This search addresses the biaxial strain in the (100) plane at which Pt5RuSiGe2 (Pm) attains a density of 14.85 g/cm³ (tolerance 0.02 g/cm³), using Quantum ESPRESSO at the PBE level. Runs could be performed at -2, -1, 0, +1 and +2 % only.

A value of 14.91 g/cm³ results from the initial calculation at 0 %. Because stretching a crystal usually lowers its density and the current value was too high, +1 % was chosen for the next run, giving 14.85 g/cm³. The target of 14.85 g/cm³ is thus met within the tolerance, and no further runs were required.